### Identifying a crystal with a specified density among crystals of three elements

The aim was to find which of 13 crystals of three elements has a density of 3.6 g/cm³, within 0.3 g/cm³. Candidates were calculated one after another using SevenNet-0 in SevenNet 0.13.0. The following table lists the mean atomic mass, which is known for every candidate.

```
candidate         mean atomic mass (u)
CaAlF5 (C2/c)                    23.15
Sc3InN4 (P4/mmm)                 38.21
Si3GeO8 (Fmm2)                   23.74
Pb2SeS (P-3m1)                  131.36
Pd6Si2Ge (P-62c)                 85.26
HfNbC2 (P4/mmm)                  73.85
NaTaN2 (R-3m)                    57.99
Y2Ti2O7 (C2/m)                   35.05
Mn2SiGe (P2_1)                   52.65
TaNbO5 (I4mm)                    50.55
WSnO5 (Pm)                       54.65
Zr4C3O (R-3m)                    52.12
Co6Cu5Ru3 (P3m1)                 69.61
```

The search is guided by a trend seen in earlier results for crystals of three elements. In these, a higher mean atomic mass is mostly accompanied by a higher density.

We started with NaTaN2, which gave 7.9 g/cm³.

Since the value was above the target, we chose a crystal with a lower mean atomic mass. The choice was CaAlF5, at 23.15 u, which gave 2.8 g/cm³.

A linear estimate from the last two results places the target near a mean atomic mass of 28.62 u. The closest remaining candidate is Si3GeO8 (23.74 u), which gave 2.1 g/cm³.

With Si3GeO8, the result moved away from the target. This shows that the mean atomic mass is not the whole story. To raise the result, the next candidate needed a higher mean atomic mass. Sc3InN4, with 38.21 u, gave 5.4 g/cm³.

From the last two results, a linear estimate puts the target at a mean atomic mass of roughly 30.32 u. Among those left, Y2Ti2O7 is nearest with 35.05 u. It yielded 3.8 g/cm³.

It is therefore the crystal that was looked for. The search required five runs.